A target longitudinal speed of sound among crystals that contain gallium

We look for a crystal among 16 crystals that contain gallium whose longitudinal speed of sound is 7.87 km/s, to within 0.20 km/s. Candidates are calculated one by one with SevenNet-0 in SevenNet.

Before the search, we already know the mean atomic mass of each candidate, as listed below.

| candidate | structure | mean atomic mass (u) |
|---|---|---|
| YScGa2O6 | P-3m1 | 36.9 |
| GaAs | zinc blende | 72.3 |
| Ti2GaFeCo2 | Cmcm | 56.5 |
| AlGaIn3P5 | Imm2 | 59.6 |
| AlGa2N3 | P3m1 | 34.7 |
| YAl2Ga2InN6 | Cm | 40.1 |
| ScAlGaInSe6 | Cm | 73.0 |
| Li2Ga2TeSe3 | C2 | 64.7 |
| Ga2In2SiO8 | C2/m | 40.4 |
| GdY3Ga4O12 | Pm | 44.7 |
| Al2Ga5Sb4As3 | R3m | 79.6 |
| Al3GaIn2P3N3 | Cm | 42.9 |
| GaIn2Cu3Se6 | P-4m2 | 80.3 |
| AlGaCdSe4 | I-4 | 75.0 |
| GaInSb2 | P3m1 | 107.0 |
| AlGa4P5 | Cm | 46.1 |

Earlier results for crystals that contain gallium show that those with a higher mean atomic mass mostly have a lower longitudinal speed of sound. This guides the choice of the next candidate.

1. For the first candidate, AlGa4P5, the longitudinal speed of sound comes out as 5.50 km/s.
2. The value lies below the target. The next candidate, AlGa2N3, has a lower mean atomic mass of 34.7 u and yields 7.82 km/s.

That matches the target of 7.87 km/s, so this crystal is the one sought.